## Ti2CN (P3m1): setting the mean nearest-neighbour distance through the choice of strain along [0001] under uniaxial stress

Which strain along [0001] under uniaxial stress brings the mean nearest-neighbour distance of Ti2CN (P3m1) to 2.090 Å, within 0.001 Å? Calculations with GFN1-xTB in tblite 0.8.0 can answer this. Calculations can only be run at the following settings: -2.4, -1.2, 0, +1.2 and +2.4 %.

At 0 %, the calculation gives 2.094 Å.

At this point the result is too high. It is known that stretching a crystal usually moves its atoms apart, so the search moves to -2.4 %. This gives 2.090 Å.

This lies within the tolerance, so the search ends here.